### Shear modulus among crystals of space group C2/m that contain sulfur

Among 9 crystals of space group C2/m that contain sulfur, a crystal with a shear modulus within 0.4 GPa of 33.0 GPa is sought. Each candidate is calculated in turn with PET-OMat-S, using UPET 0.3.1. The following table gives each candidate with its volume per atom, taken from earlier calculations.

```
candidate   volume per atom (Å³)
Pb4TeSeS2                  29.75
SnPb5Se3S3                 28.16
TiMo2SnS8                  21.08
Ni5S8                      15.27
Pb5TeS4                    28.65
Pb6SeS5                    27.57
CdPbS2                     23.99
Co2NiS4                    14.10
Cs3LaLu2S6                 29.76
```

Among crystals of space group C2/m that contain sulfur, a larger volume per atom has mostly gone with a lower shear modulus in earlier results, and the search uses this as a guide.

A first calculation for Pb6SeS5 gives 25.3 GPa. This is too low, so a crystal with a smaller volume per atom is next: TiMo2SnS8, with a volume per atom of 21.08 Å³. It gives 25.2 GPa. TiMo2SnS8 does not follow the expected trend: its result moved away from the target. Other factors besides the volume per atom matter, and further candidates are calculated. Being below the target, this calls for a smaller volume per atom. Ni5S8, at 15.27 Å³, gives 33.0 GPa. This crystal satisfies the tolerance and is the one looked for, and the search concludes after three runs.